The task is to find the pressure that gives TaVS5 (I4mm) a lattice parameter c of 10.921 Å within 0.030 Å. Each run is a PBE calculation in CP2K 2026.2. The set of possible settings is fixed: 0, 1, 2 and 3 GPa.

The first run, at 0 GPa, gives 11.108 Å. So far the value is too high. The next setting follows from the fact that pressure usually shortens the lattice parameters, which points to 2 GPa. Its result is 10.749 Å. The straight line through the two most recent points crosses the target at about 1.0 GPa. Running at 1 GPa, the nearest option, gives 10.935 Å. The value is acceptably close to 10.921 Å, so no further runs are needed.